### Tuning the volume per atom of SrZnCuGe2 (I-4m2) by biaxial strain in the (001) plane

We searched for the biaxial strain in the (001) plane that brought the volume per atom of SrZnCuGe2 (I-4m2) to 19.29 Å³, to within 0.03 Å³, using PET-MAD-S 1.6 calculations in UPET. Only a fixed set of settings was available for the simulations: -0.75, 0, +0.75 and +1.5 %.

A first calculation at 0 % yielded 19.12 Å³.

The value so far was too low. Since stretching a crystal usually gives it more volume, the next run used +1.5 %, which gave 19.48 Å³.

A straight line through the last two runs reached the target at about +0.71 %. The nearest available setting was +0.75 %, which gave 19.30 Å³.

The value was within the tolerance of the target, which ended the search after three runs.